This part of the data set records a search for the pressure that brings the volume per atom of CuPt (R-3m) to 12.88 Å³, to within 0.05 Å³, using calculations with PBE in SIESTA 5.4.2. Calculations in this data set can be run only at 0, 5, 10, 15 and 20 GPa, and no intermediate settings are available.

The initial run is made at 0 GPa and gives 13.99 Å³.

The value so far was too high, and since pressure lowers the volume per atom, the search moved to 5 GPa, which gave 13.67 Å³.

A straight line through the last two runs reaches the target at about 17.3 GPa. The nearest available setting is 15 GPa, and the run there gives 13.11 Å³.

According to a linear estimate based on the last two runs, the target is reached at about 19.1 GPa. The nearest available setting is 20 GPa, where the result is 12.91 Å³.

The result falls within the tolerance around the target 12.88 Å³, which ended the search after four runs.